Calculations with PBE in PySCF 2.15.1 were made for one candidate after another, to find among 13 crystals of space group P3m1 one with a density of states near the Fermi level of 0.282 states/eV per atom within 0.008 states/eV per atom. Before these calculations, all structures had been relaxed using PBEsol. The known values of mean atomic mass for the candidates were:

<table>
<tr><th>candidate</th><th>mean atomic mass (u)</th></tr>
<tr><td>BSbN2</td><td>40</td></tr>
<tr><td>HgPbBi2</td><td>206</td></tr>
<tr><td>GaIn2SbN2</td><td>75</td></tr>
<tr><td>InCu2Au</td><td>110</td></tr>
<tr><td>Ga3SbAsP</td><td>73</td></tr>
<tr><td>InB3AsN3</td><td>33</td></tr>
<tr><td>GaInSbN</td><td>80</td></tr>
<tr><td>GaBSbN</td><td>54</td></tr>
<tr><td>InAg2Au</td><td>132</td></tr>
<tr><td>Al3InAsN3</td><td>39</td></tr>
<tr><td>Nb4WCN4</td><td>62</td></tr>
<tr><td>HgGeBi2</td><td>173</td></tr>
<tr><td>TaNbC</td><td>95</td></tr>
</table>

Since earlier results for crystals of space group P3m1 had mostly paired a higher mean atomic mass with a higher density of states near the Fermi level, this relation was used to pick the next candidate. The first candidate was Ga3SbAsP, with a density of states near the Fermi level of 0.029 states/eV per atom. The result fell short of the target, and HgPbBi2, whose mean atomic mass was 206 u, was chosen for its higher mean atomic mass. It gave 0.303 states/eV per atom. The value lay above the target. HgGeBi2, with a lower mean atomic mass of 173 u, was calculated next and gave 0.476 states/eV per atom. With HgGeBi2, the result went the wrong way despite the rule of thumb, which showed that the mean atomic mass alone did not settle the matter. The search was continued. Since the value was above the target, the search moved to a lower mean atomic mass with GaInSbN, at 80 u, which gave 0.252 states/eV per atom. A straight line through the last two results put the target at a mean atomic mass of about 92 u. Of the remaining candidates, TaNbC (95 u) came nearest and gave 0.284 states/eV per atom. With this result, the crystal that had been sought was found after five runs.